Adjustment of biaxial strain in its plane toward a set mean nearest-neighbour distance for GaIn3Se3S (single layer)

The mean nearest-neighbour distance of GaIn3Se3S (single layer) was to be brought to 2.5139 Å, within 0.0010 Å, by choosing the biaxial strain in its plane. Each run used r2SCAN in the unnamed plane-wave code. Runs were possible only at -1.5, -0.75, 0, +0.75 and +1.5 %.

Run 1 was made at 0 % and gave 2.5279 Å. It is known that stretching a crystal usually moves its atoms apart. Because the current value was too high, -0.75 % was chosen next. It gave 2.5208 Å.

A straight line through the two latest runs gave about -1.48 % for the target, so the next run was at -1.5 %, the closest available. It gave 2.5137 Å. This was close enough to 2.5139 Å to end the search. In total it took three runs.

The runs were carried out in the following order.

```
strain (%)  mean nearest-neighbour distance (Å)
0                                        2.5279
-0.75                                    2.5208
-1.5                                     2.5137
```